Calculations with PBE+D3(BJ) in GPAW are used to track down the biaxial strain in the (0001) plane at which the density of HfSeS (P3m1) comes to 7.35 g/cm³, allowing a margin of 0.03 g/cm³. Because runs can only be performed at -3.6, -2.4, -1.2 and 0 %, the question comes down to choosing among these settings.

To begin with, a run at 0 % gives 7.01 g/cm³.
It is known that stretching a crystal usually lowers its density. Since the value found so far is too low, the search shifts accordingly to -1.2 %, where the result is 7.15 g/cm³.
Fitting a straight line to the last two points puts the target near -2.9 %. At -2.4 %, the nearest setting available, the result is 7.29 g/cm³.
Heading the right way but not yet far enough, the search pushes on to -3.6 %, where the result is 7.45 g/cm³.
The search closes without a match. The target of 7.35 g/cm³ lies between the results for -3.6 % and -2.4 %, two adjacent settings, but both miss by more than the tolerance allows. Of the pair, -2.4 % comes nearest with 7.29 g/cm³. Interpolating linearly between them puts the target at about -2.8 %.